To find which of 11 crystals of space group Pmm2 reaches a Young's modulus of 46.4 GPa to within 5.0 GPa, candidates were calculated in turn using PET-OMAD-S as implemented in UPET 0.3.1.

Values of the volume per atom from earlier calculations are available for all candidates and are given in the table.

```
candidate	volume per atom (Å³)
YHf2Nb	22.30
Ta2SiGe	16.05
Al3Ga3P5N	18.57
Ta3NbSi4	15.63
TaNb3BiAsP2	17.71
AlInSbP	26.90
TiNbCu6	12.69
HfW3Si4	15.31
AlIn3Sb2P2	28.28
AgPtMo2	15.23
GaIn3Sb3As	31.43
```

Among crystals of space group Pmm2, a larger volume per atom has in earlier results mostly gone with a lower Young's modulus, which served as a guide in choosing the next candidate.

The search begins with TiNbCu6, which gives 161.7 GPa. Since the value exceeds the target, the next candidate is YHf2Nb, whose volume per atom is larger at 22.30 Å³. Its result is 37.6 GPa. The value being too low, the search turns to Al3Ga3P5N, which has a smaller volume per atom (18.57 Å³). Its calculated value is 123.7 GPa. The search ended without a match. Taken together, the results and the rule that guided the search place the sought crystal at a volume per atom between 18.57 Å³ and 22.30 Å³, yet none of the remaining candidates falls within that interval. The closest value obtained was that of YHf2Nb, at 37.6 GPa.